Here are 10 crystals of four elements. We want one whose effective hole mass comes to 1.61 mₑ, within 0.05 mₑ. Candidates are calculated one after another with WC in GPAW 26.7.0. These calculations start from structures relaxed with r2SCAN.

Each candidate's minimum direct gap is already known from past calculations. The table gathers them in one place.

| candidate | structure | minimum direct gap (eV) |
|---|---|---|
| Ba2MgB2O6 | R-3m | 4.72 |
| GaB2SbP2 | P3m1 | 0.53 |
| AlB2SbP2 | P3m1 | 0.66 |
| Al2GaSb2As | Imm2 | 0.49 |
| Cs2HfI3Br3 | R3m | 2.40 |
| AlGaAg2S4 | I-42m | 0.97 |
| MgZn2SeS2 | P3m1 | 1.56 |
| NbVAg2O6 | Fm-3m | 0.35 |
| Sr2NbBiO6 | Amm2 | 3.40 |
| LuScB2S6 | R-3 | 1.94 |

Past calculations on crystals of four elements point to a trend. A larger minimum direct gap mostly comes with a larger effective hole mass. This guides the choice of candidates.

Starting with AlGaAg2S4, we get 0.42 mₑ. The result is too low. The next pick is Sr2NbBiO6, with a larger minimum direct gap of 3.40 eV. It returns 1.62 mₑ. It lies within the tolerance, so this is the crystal that was sought. The search took two runs.